We search for the biaxial strain in the (001) plane at which the strain normal to the plane of ZnGaInTe4 (I-4) reaches 1.543 % within 0.100 %, using r2SCAN calculations in VASP 6.6.1. The available settings are limited to -3, -1.5, +1.5 and +3 %.

A first run at +3 % gives a value of -1.120 %. We know that a crystal that is stretched in a plane usually gets thinner across it. As the present value is too low, the search continues with -1.5 % and obtains 0.681 %.

The last two runs define a straight line that meets the target at about -3.7 %. We therefore calculate at -3 %, the nearest option, which gives 1.574 %. This satisfies the tolerance, and the search concludes.